Which of 10 crystals that contain magnesium comes to a formation energy of -0.993 eV/atom, within 0.080 eV/atom? Calculations with r2SCAN+D3(BJ)-ATM in the unnamed code, made one candidate at a time, answer this. Earlier calculations give the mean nearest-neighbour distance for every candidate, as shown below.

```
candidate,mean nearest-neighbour distance (Å)
Mg4Se3S (Pm-3m),2.69
MgZn3Cd2O6 (P31m),1.99
Mg2Zn2SiSnO8 (Imm2),1.87
MgGeP2 (I-42d),2.38
MgCdSn2P4 (I-4),2.52
MgGeN2 (I-42d),1.92
MgSiO3 (Ibam),1.68
Mg2Zn2CdS5 (Imm2),2.40
MgSnO2 (P4_2mc),2.04
Mg2SeS (P-4m2),2.48
```

Earlier results for crystals that contain magnesium show that those with a larger mean nearest-neighbour distance mostly have a higher formation energy, and I used this to guide the choice.

1. A first calculation for Mg2Zn2SiSnO8 gave -2.328 eV/atom.
2. To bring the value up, I chose MgCdSn2P4, whose mean nearest-neighbour distance is larger at 2.52 Å. Its result was -0.292 eV/atom.
3. I estimated the required mean nearest-neighbour distance at about 2.30 Å with a straight line through the last two points. MgGeP2, at 2.38 Å, was the closest match left and gave -0.397 eV/atom.
4. The value was too high. MgSnO2 has a smaller mean nearest-neighbour distance (2.04 Å) and gave -1.909 eV/atom.

The search produced no crystal with the desired property. The closest value, -0.397 eV/atom, was obtained for MgGeP2. According to the computed results and the selection rule, a suitable crystal should have a mean nearest-neighbour distance between 2.04 Å and 2.38 Å, but none of the candidates still untried has a mean nearest-neighbour distance in that range.